### Finding a target bulk modulus among crystals that contain lead

Using LDA in CP2K 2026.2, the bulk modulus was calculated for one candidate at a time, to find which of 10 crystals that contain lead reaches 49.2 GPa, within 0.8 GPa. Earlier calculations give the following values of volume per atom for the candidates.

```
candidate,volume per atom (Å³)
ZnPb2Te2S (P-3m1),26.091
SnPb3Te4 (Cmmm),31.699
Pb2SeS (R-3m),25.758
Pb4Te3S (Pm-3m),30.323
PbTe (rock salt),32.043
Si2Ge3Pb (Imm2),23.014
Ge3Pb (P3m1),25.431
ZnPbSe2 (R-3m),22.196
LaSn2Pb (P4/mmm),26.888
CuPbO2 (P4mm),14.285
```

Among crystals that contain lead, a larger volume per atom has mostly gone with a lower bulk modulus in earlier results, and the search uses this.

The search begins with Si2Ge3Pb, which gives 70.2 GPa. That is too high, so a crystal with a larger volume per atom comes next: PbTe, with a volume per atom of 32.043 Å³. It gives 49.0 GPa. That settles it. This crystal is the one looked for, after two runs in total.